For K2Te (antifluorite), which biaxial strain in the (001) plane gives a band gap of 2.125 eV, to within 0.009 eV? Calculations with PBEsol, run in Quantum ESPRESSO, will tell us. Calculations are possible at -2, -1, 0, +1 and +2 %, but not at any setting in between.

We start at 0 %, which gives 2.183 eV. This is too high. With only one run it is not clear which way to go, so a second run is made at -2 %. It gives 2.191 eV. The value moved away from the target. Trying +1 %, on the other side, gives 2.141 eV. A linear estimate from the last two runs puts the target at about +2.0 %. The nearest setting we can use is +2 %, giving 2.098 eV. The target of 2.125 eV lies between the results for +1 % and +2 %, which are neighbouring settings, but neither result falls within the tolerance. The closer of the two is +1 %, with 2.141 eV. A straight line between the two results would reach the target at about +1.4 %.